Searching among crystals of space group P-42m for a chosen band gap

This study searches among 11 crystals of space group P-42m for one with a band gap of 0.63 eV, to within 0.10 eV, calculating candidates one by one with PBEsol in GPAW. Before these calculations, all structures were relaxed with PBE.

Each candidate's mean atomic mass, which is already available, is given in the table below.

| candidate | mean atomic mass (u) |
|---|---|
| Cd3Hg3P4 | 106.3 |
| Ga2FeTe4 | 100.8 |
| NaLi2ZrCuSe4 | 56.4 |
| In2HgS4 | 79.8 |
| Mg3Cd3P4 | 53.4 |
| B4BiSbAs2 | 65.5 |
| ZrHf2SnO8 | 57.9 |
| ZrHf2TiO8 | 52.0 |
| Li6WSiTe8 | 79.6 |
| MnAg7As4 | 92.5 |
| Cd3Cu3P4 | 65.2 |

The search is guided by a trend seen in earlier results for crystals of space group P-42m, where a higher mean atomic mass mostly comes with a smaller band gap.

For ZrHf2SnO8, the first candidate, the result is 3.75 eV.

As the result exceeds the target, we turn to a crystal with a higher mean atomic mass, namely Ga2FeTe4 (100.8 u), which yields 0.00 eV.

Joining the last two results with a straight line points to a mean atomic mass of about 93.6 u. Among those still untried, MnAg7As4 (92.5 u) is nearest, and its result is 0.00 eV.

To raise the value toward the target, we move to a lower mean atomic mass with Li6WSiTe8, whose mean atomic mass is 79.6 u. Its result is 0.00 eV.

Since the last result is too low, B4BiSbAs2 is chosen next for its lower mean atomic mass of 65.5 u. The calculation gives 0.57 eV.

That value is close enough to the target of 0.63 eV, so this crystal is the one sought.